### Selection by density among crystals of space group P1

Among 12 crystals of space group P1, one with a density of 3.524 g/cm³, within 0.100 g/cm³, is sought. The density is calculated for one candidate at a time at the PET-OMat-S level with UPET. The table below lists the previously known mean atomic mass of each candidate.

```json
[
  {"candidate": "ZnGa2CdCu2S6", "mean atomic mass (u)": 53},
  {"candidate": "Y2Al3GaN6", "mean atomic mass (u)": 34},
  {"candidate": "Si6PbC", "mean atomic mass (u)": 48},
  {"candidate": "SiO2", "mean atomic mass (u)": 20},
  {"candidate": "Mg3ZnSi2Ge2N8", "mean atomic mass (u)": 28},
  {"candidate": "Mg3ZnSi4N8", "mean atomic mass (u)": 23},
  {"candidate": "MgW2P2O10", "mean atomic mass (u)": 41},
  {"candidate": "Ga4SbAs2P", "mean atomic mass (u)": 73},
  {"candidate": "ZrHf2Si3N8", "mean atomic mass (u)": 46},
  {"candidate": "Si3Ge2SnPb2C4", "mean atomic mass (u)": 68},
  {"candidate": "Hf2Sn2TeSe4S3", "mean atomic mass (u)": 95},
  {"candidate": "Al7Sb3AsP3", "mean atomic mass (u)": 52}
]
```

The choice of candidates is guided by earlier results for crystals of space group P1, in which those with a higher mean atomic mass mostly show a higher density.

1. A value of 4.445 g/cm³ is obtained for Y2Al3GaN6, the first candidate.
2. Since this result is too high, a crystal with a lower mean atomic mass is selected next: SiO2, with 20 u, which gives 1.900 g/cm³.
3. A linear estimate from the last two results puts the target near a mean atomic mass of 29 u. The nearest remaining candidate, Mg3ZnSi2Ge2N8, with 28 u, yields 4.126 g/cm³.
4. A straight line through the last two results places the target at a mean atomic mass of about 26 u. Of the remaining candidates, Mg3ZnSi4N8 (23 u) lies closest and gives 3.492 g/cm³.

With this value, the target of 3.524 g/cm³ is reached, and this crystal was taken as the answer after four runs.